Here I determine the biaxial strain in the (0001) plane at which MoS2 (P6_3/mmc) reaches a band gap of 1.362 eV, within 0.005 eV, by calculation with HSE06 in PySCF 2.15.1. All structures were first relaxed with PBE+D3(BJ), and I used them as they were. Only the following settings can be computed: -1.6, -0.8, 0, +0.8 and +1.6 %.

A first run at +0.8 % yields 1.309 eV. Since the result is too low and a single run shows no direction, I add a run at +1.6 %. It yields 1.221 eV. A linear estimate from the last two runs puts the target at about +0.32 %. I use the nearest setting, 0 %, and obtain 1.329 eV.

From the last two points, a straight line gives roughly -0.49 %. The closest setting I can use is -0.8 %, and it gives 1.347 eV. A straight line through the last two runs reaches the target at about -1.47 %. The nearest available setting is -1.6 %, which gives 1.372 eV. Since -1.6 % and -0.8 % are adjacent settings whose results straddle the target of 1.362 eV, and both fall outside the tolerance, no setting succeeds. I report -1.6 % as the closest, with 1.372 eV, and an interpolated estimate of about -1.28 %.